I have 11 crystals that contain vanadium to choose from, and I want one with a bulk modulus of 224 GPa within 6 GPa. I compute the bulk modulus for one candidate at a time, with PET-MAD-S 1.6 in UPET. Here are the known values of the formation energy for the candidates, taken from earlier calculations.

```
candidate  structure  formation energy (eV/atom)
Nb7V          I4/mmm                      0.0164
Zr4HfV2N7         Cm                     -1.6928
TiV2C3          Immm                     -0.7405
NbV2CN2         Immm                     -0.9816
ZrVSi2          Pmmm                     -0.3103
Ta3VB4            Cm                     -0.8657
V2SeS          P-6m2                     -0.7932
TiVC2         P4/mmm                     -0.8016
V6CN2           P312                     -0.9549
Ta2VN3           R32                     -1.3682
TiVGe2          Pmmm                     -0.2667
```

To choose the next candidate, I relied on earlier results for crystals that contain vanadium: in these, a higher formation energy mostly comes with a lower bulk modulus.

First I calculated Nb7V, and the bulk modulus is 118 GPa. The value is too low. So the next pick is V2SeS, whose formation energy is lower, at -0.7932 eV/atom. It gives 137 GPa. The value is below the target. I therefore chose Zr4HfV2N7, with its lower formation energy of -1.6928 eV/atom, and got 224 GPa. With this result, I have found the crystal I was looking for, after three runs.